To find out at which biaxial strain in the (0001) plane the volume per atom of Si3SnC4 (P3m1) equals 11.1 Å³ to within 0.1 Å³, a series of PET-OMAD-S calculations was run in UPET. Only the settings -3, -1.5, 0, +1.5 and +3 % were available for the runs.

I started with a run at -1.5 %, which gives 11.4 Å³. Physics gives a clear hint here: stretching a crystal usually gives it more volume. With the value too high, the next setting to try was -3 %, and it produced 11.1 Å³. This is close enough to the target of 11.1 Å³, so the search ended after two runs.